Using PBEsol in GPAW, we searched for the pressure giving a volume per atom of 21.237 Å³ for Al3InP4 (Pm), to within 0.020 Å³. Runs were possible only at 0, 0.5, 1 and 1.5 GPa.

The search began at 0 GPa, with a result of 21.603 Å³. Because pressure lowers the volume per atom, and the value so far was too high, we moved to 1 GPa. It gave 21.347 Å³.

From a straight line through the last two points, the target lay at about 1.43 GPa. The run at 1.5 GPa, the nearest setting, gave 21.224 Å³. This was within the tolerance, and the search ended after three runs.